### Matching a set degree of spin polarisation near the Fermi level across crystals of space group I4mm

This entry searches 10 crystals of space group I4mm for a degree of spin polarisation near the Fermi level of 57 %. A deviation of 2 % is accepted. Each candidate is calculated in turn with revTPSS in VASP. The crystal structures had been relaxed beforehand with PBEsol. The table gives the known mean atomic mass for every candidate.

\begin{tabular}{lr}
\hline
candidate & mean atomic mass (u) \\
\hline
BaCaVO4 & 41.76 \\
Fe2CoNi2 & 57.60 \\
Fe2NiPt2 & 112.11 \\
CoNiPd & 74.68 \\
SrCaVO4 & 34.66 \\
Fe2Co2Ni & 57.65 \\
Fe2NiRu2 & 74.50 \\
Fe2CoPt2 & 112.16 \\
CaVPbO4 & 51.75 \\
FeCoNi & 57.82 \\
\hline
\end{tabular}

The choice of candidate follows a rule for crystals of space group I4mm. In earlier results, a higher mean atomic mass mostly came with a lower degree of spin polarisation near the Fermi level.

Candidate one is CaVPbO4. The calculated value is 85 %.

The value is too high. The search moves to a higher mean atomic mass. For CoNiPd, with 74.68 u, the result is 77 %.

The target is lower. Hence Fe2NiPt2 is tried, whose mean atomic mass is higher at 112.11 u. Its value is 40 %.

No match was found. For the wanted crystal, the mean atomic mass should lie between 74.68 u and 112.11 u. This follows from the results so far and from the rule that guided the search. No candidate left untried falls between these values. The result nearest to this range was that of Fe2NiPt2, at 40 %.